The search covers 12 films that contain cadmium. For each candidate, Quantum ESPRESSO calculates the surface energy with PBEsol. The target is 0.72 J/m², with a tolerance of 0.02 J/m².

Earlier calculations give the mean nearest-neighbour distance for every candidate. They are listed below.

| candidate | crystal structure | film | mean nearest-neighbour distance (Å) |
|---|---|---|---|
| Zn3CdHgS5(11-20) | R3m | 7.8 Å | 2.314 |
| CsCdBr3(10-10) | P6_3/mmc | 13.2 Å | 2.941 |
| Zn4CdTe5(11-20) | R3m | 8.7 Å | 2.612 |
| ZnCd2Te3(110) | Cmc2_1 | 4.4 Å | 2.631 |
| ZnCdO2(11-20) | R3m | 10.1 Å | 1.977 |
| Be2Cd3TeS4(100) | I-4m2 | 3.9 Å | 2.221 |
| SrCd2As2(0001) | P-3m1 | 14.7 Å | 2.762 |
| LiCdCu2(10-10) | P6_3/mmc | 11.0 Å | 2.472 |
| Cd3Hg2Te5(100) | I-4m2 | 4.6 Å | 2.748 |
| HgCdSe2(11-20) | P3m1 | 4.3 Å | 2.555 |
| CdO(001) | rock salt | 7.1 Å | 2.342 |
| CdNiHg2Pb2(11-20) | R-3m | 9.3 Å | 2.687 |

In earlier results for films that contain cadmium, the mean nearest-neighbour distance and the surface energy mostly move in opposite directions. Candidates with a larger mean nearest-neighbour distance are therefore expected to have a lower surface energy. This guides the choice.

The first candidate is SrCd2As2(0001). Its surface energy comes out as 0.51 J/m². The result lies below the target. The search moves to a smaller mean nearest-neighbour distance. The next candidate is Zn4CdTe5(11-20), with 2.612 Å. It yields 0.30 J/m². The rule of thumb fails for Zn4CdTe5(11-20), whose result moved away from the target. This shows that the mean nearest-neighbour distance does not explain everything. The search proceeds. Since the value is too low, the next crystal needs a smaller mean nearest-neighbour distance. Zn3CdHgS5(11-20) has a mean nearest-neighbour distance of 2.314 Å. Its calculated value is 0.35 J/m². This result is too low. The next candidate therefore has a smaller mean nearest-neighbour distance. It is ZnCdO2(11-20), with a mean nearest-neighbour distance of 1.977 Å. Its result is 0.72 J/m². This crystal is the one that was looked for. The search ends here.